### Finding the pressure that gives Si7Ge (Cmm2) a chosen lattice parameter a

Our question concerns Si7Ge (Cmm2): which pressure yields a lattice parameter a of 3.820 Å within 0.002 Å? We proceed by running PET-OMAD-S calculations in UPET. Since calculations could be done at 0, 1.5, 3 and 4.5 GPa only, the question must be answered among these values.

At 0 GPa, the starting point, the result is 3.852 Å. At present the result is too high. We know that pressure usually shortens the lattice parameters, and this points towards 1.5 GPa. That setting gives 3.835 Å. Fitting a straight line to the last two runs puts the target at about 2.8 GPa. We take 3 GPa, as close as we can get, and find 3.820 Å. That is close enough to 3.820 Å, and the search stops after three runs.